For WSnS4 (Imma), we look for the biaxial strain in the (001) plane that brings the density to 5.561 g/cm³, to within 0.010 g/cm³, using PBEsol calculations in the unnamed plane-wave code. For this, the options are -3, -2, -1 and 0 %, with nothing outside that list.

Run one is at −1 % and comes out at 5.416 g/cm³. −3 % comes next, because the value is too low and stretching a crystal usually lowers its density. This run gives 5.557 g/cm³. This result is within tolerance, and the search is done.